At which share of Sc replaced by Hf does the lattice parameter a of ScAl2 (cubic Laves) reach 7.517 Å, within 0.002 Å? Calculations with r2SCAN in VASP are used to answer this. Calculations are available at 0, 6.25, 12.5 and 25 % and at no other settings.

We begin at 6.25 %, where the calculation yields 7.545 Å.

Because one result cannot indicate the direction, and this one lies above the target, a second point at 0 % is calculated. It comes out at 7.556 Å.

The linear estimate from the last two runs is about 22.2 %, and the nearest available setting, 25 %, yields 7.516 Å.

Here the result agrees with the target of 7.517 Å to within the tolerance, and the search closes after three runs.

Each of the runs discussed so far appears in the table that follows, arranged in order of execution.

| share replaced (%) | a (Å) |
|---|---|
| 6.25 | 7.545 |
| 0 | 7.556 |
| 25 | 7.516 |